TiNb4Ru5 (P4/mmm): choosing the shear strain between [001] and [100] to reach a target mean nearest-neighbour distance

The question here is at which shear strain between [001] and [100] the mean nearest-neighbour distance of TiNb4Ru5 (P4/mmm) reaches 2.7030 Å, within 0.0030 Å. We answer it with PET-OMat-S calculations in UPET 0.3.1. For this question the available settings are 0, +1.8, +3.6 and +5.4 %. Intermediate values cannot be run.

Our starting point is 0 %, which gives 2.7263 Å.

Because the first run already sat at the end of the range and came out too high, every remaining setting lies on one side of it. We therefore continued with +1.8 % and obtained 2.7097 Å.

The result moved toward the target without reaching it. Going further, to +3.6 %, gives 2.6935 Å.

Neither +1.8 % nor +3.6 % gives a result within the tolerance, although the target of 2.7030 Å lies between them and they are adjacent among the available settings. The closer of the two is +1.8 %, with 2.7097 Å. Drawing a straight line between their results gives an estimate of about +2.5 % for the target.